Which of 15 crystals that contain oxygen has a mean nearest-neighbour distance of 2.1367 Å, within 0.0200 Å? I calculated the mean nearest-neighbour distance with r2SCAN in VASP 6.6.1, one candidate at a time.

I started from the known mean atomic mass of each candidate:

```
candidate   structure  mean atomic mass (u)
MgCdSnO3         Pmm2                    51
Ag2CO3       P6_3/mmc                    46
HfWO5            Pmm2                    63
GaInCuO4          R3m                    45
Ba2SrWO6          R-3                    64
HfTi2WO8         C2/m                    49
Sr2HfGeO6       Fm-3m                    52
Mg6WSO12          R-3                    28
Ca2SiO4        I4/mmm                    25
Zr2SiGeO8        Imm2                    34
MgZnO2             Pm                    30
Ba2ZnReO6       Fm-3m                    62
WTeO6            P4cc                    51
WSi2GeO8           P3                    37
Mg2Zn2CdO5       Imm2                    37
```

To pick the next candidate, I leaned on a pattern seen in earlier results for crystals that contain oxygen: where the mean atomic mass is higher, the mean nearest-neighbour distance is mostly larger as well.

The search opens with Mg2Zn2CdO5, whose mean nearest-neighbour distance turns out to be 1.9890 Å. That is too low, so next comes a crystal with a higher mean atomic mass: MgCdSnO3, with 51 u. It gives 2.0160 Å. The value is too low, so the next candidate has a higher mean atomic mass: Ba2ZnReO6, at 62 u, giving 2.1417 Å. So Ba2ZnReO6 it is, with 2.1417 Å. That took three runs.